Identifying a crystal with a specified effective electron mass among crystals that contain antimony

The aim was to find which of 10 crystals that contain antimony has an effective electron mass of 0.297 mₑ, within 0.010 mₑ. Candidates were calculated one after another using PBEsol in SIESTA.

The table below lists the band gap of each candidate, taken from earlier calculations.

| candidate | structure | band gap (eV) |
|---|---|---|
| Al2Ga3Sb2As2P | Cm | 0.519 |
| AlGa3Sb4 | Pmm2 | 0.387 |
| Al2SbAs | P3m1 | 0.376 |
| B5SbAs4 | R3m | 0.773 |
| NaLi2Sb | Heusler | 0.682 |
| LiSbS3 | R3c | 0.403 |
| ZnSiSbP | I2_12_12_1 | 0.402 |
| RbLi2Sb | Heusler | 1.144 |
| Al5Sb4As | Cm | 1.061 |
| Li2Zn2SbP | P-4m2 | 0.362 |

The search is guided by a trend seen in earlier results for crystals that contain antimony. In these, a larger band gap is mostly accompanied by a larger effective electron mass.

1. For the first candidate, AlGa3Sb4, the effective electron mass came out as 0.026 mₑ.
2. With the result below the target, we turned to NaLi2Sb, whose band gap of 0.682 eV is larger. It yielded 0.259 mₑ.
3. A linear estimate based on the last two results points to a band gap of about 0.730 eV. The next candidate was therefore B5SbAs4, at 0.773 eV, which gave 0.290 mₑ.

It is therefore the crystal that was looked for. The search required three runs.